# Biaxial strain in the (001) plane required for a target density in MnFeNi2 (Pmmm)

The question is which biaxial strain in the (001) plane brings the density of MnFeNi2 (Pmmm) to 8.61 g/cm³, within 0.02 g/cm³. Calculations with SevenNet-l3i5 in SevenNet answer it. The available settings are limited to -3.6, -2.4, -1.2 and 0 %.

At 0 % the result is 8.41 g/cm³. The result so far is too low, and stretching a crystal usually lowers its density. This points to −1.2 %, which gives 8.52 g/cm³. From a straight line through the two latest results, the target is expected near −2.2 %. At −2.4 %, the nearest setting available, the result is 8.62 g/cm³. This is within tolerance. The search ends.